This section determines the biaxial strain in the (0001) plane at which the minimum direct gap of HfS2 (CdI2 type) reaches 2.68 eV, within 0.01 eV. The answer is obtained from G0W0@PBE calculations in ABINIT. Before these calculations, all structures were relaxed with PBE+D3(BJ). The available runs are restricted to the settings -1.5, -1, -0.5 and 0 %.

Starting at 0 %, the calculation returns 2.83 eV.

Because the initial run was made at the extreme setting and its value was too high, the search could continue in one direction only. At -0.5 % the value is 2.78 eV.

From the last two runs, a linear estimate puts the target at approximately -1.50 %. The next run is therefore at -1.5 %, the nearest setting available, and gives 2.69 eV.

This lies within the tolerance, and the search is complete after three runs.